Reaching a chosen in-plane stress in Ti3Se2O4 (C2) by adjusting biaxial strain in the (001) plane

At which biaxial strain in the (001) plane does the in-plane stress of Ti3Se2O4 (C2) reach -1.2 GPa, within 0.1 GPa? To answer this, calculations with PET-OMat-S in UPET are run at several settings. For this question we are restricted to runs at -3, -1.5, +1.5 and +3 %.

The search opens with a run at +3 %, and the result is 1.1 GPa. The result up to this point is too high. It is known that more stretching needs more tensile stress, so the setting has to be shifted accordingly, and with -1.5 % the calculation gives -0.6 GPa.

A straight line through the last two runs reaches the target at about -3.1 %. The nearest available setting is -3 %, and there the result is -1.2 GPa. This lies within the tolerance of the target, so the search ends here.